For Pt2Si (I4/mmm), which biaxial strain in the (001) plane gives a Fermi velocity of 10.972 ×10⁵ m/s, to within 0.070 ×10⁵ m/s? Calculations with PBEsol, run in the unnamed plane-wave code, will tell us. Calculations can only be run at the following settings: -1, -0.5, 0, +0.5 and +1 %.

The first calculation is made at 0 % and gives 10.499 ×10⁵ m/s. The result is below the target. To find which way to go, we make a second run at −1 %, which gives 11.001 ×10⁵ m/s. This is within the tolerance, so the search stops here.